**Finding a crystal with a set band gap among crystals that contain indium**

The target is a band gap of 1.131 eV, within 0.060 eV. The candidates are 8 crystals that contain indium. Each run uses HSEsol in VASP 6.6.1 on one candidate. Atomic positions and cells were relaxed beforehand with PBE. The candidates and their known mean atomic mass are listed below.

\begin{tabular}{lrr}
\hline
candidate & structure & mean atomic mass (u) \\
\hline
Y2AlInN4 & I-4m2 & 47 \\
YSc6InN8 & C2/m & 37 \\
Y3Sc2In3N8 & Pm & 51 \\
ZnIn6SiN8 & P3m1 & 56 \\
InAlN2 & Pmn2\_1 & 42 \\
ScInO3 & C2/m & 42 \\
AlIn5N6 & R3 & 57 \\
In2S3 & R-3c & 65 \\
\hline
\end{tabular}

The choice of candidates is guided by earlier results. For crystals that contain indium, those with a higher mean atomic mass mostly have a smaller band gap. The first run is for Y3Sc2In3N8. It gives 2.251 eV. This is above the target. The next crystal is AlIn5N6, whose mean atomic mass of 57 u is higher. It gives 1.127 eV. This is within the tolerance. This crystal is the one sought.